At which pressure does PbTiO3 (I4/mcm) reach a band gap of 1.432 eV, within 0.008 eV? This is determined by calculations with PBE in VASP. Calculations are available only at 0, 4, 8, 12 and 16 GPa.

Starting value: 1.592 eV at 0 GPa. 4 GPa is run second. The first run used an extreme setting and gave too high a value, which leaves only settings on one side. The value for 4 GPa is 1.554 eV.

A linear estimate based on the last two runs gives 16.8 GPa. The closest available setting is 16 GPa. It yields 1.431 eV. The result matches 1.432 eV within the tolerance. The search ends after three runs.